Goal: find the biaxial strain in the (001) plane at which the volume per atom of Au (fcc) reaches 16.89 Å³, within 0.01 Å³. Calculations with EAM in LAMMPS answer this. Possible settings: -2, -1, 0, +1 and +2 % only.

First run at 0 % gives 16.98 Å³.

Stretching a crystal usually gives it more volume. With the current value too high, that points to -2 %, which gives 16.87 Å³.

The results at -2 % and 0 % bracket the target. A run at -1 %, in between, gives 16.93 Å³.

Neither -2 % nor -1 % is within the tolerance, although 16.89 Å³ falls between their results and no available setting lies between them. Best: -2 %, 16.87 Å³. Interpolating linearly gives about -1.7 %.